This search looks for the biaxial strain in the (001) plane that gives Si2N2O (Cmc2_1) a band gap of 6.17 eV, within 0.03 eV. All runs use r2SCAN in GPAW. All geometries were relaxed with PBEsol beforehand. The available settings are -4.5, -3, -1.5 and 0 %, and no others can be run.

At -1.5 %, the first calculation gives 5.86 eV. That falls short of the target. To see which way to go we need a second run, at 0 %, and it gives 5.61 eV. The last two runs, joined by a straight line, point to about -3.4 %. So we take -3 %, the closest available setting, which gives 6.10 eV. The last step went the right way but not far enough, so we go further, to -4.5 %. It gives 6.18 eV. The target of 6.17 eV is met within the tolerance, and the search ends here.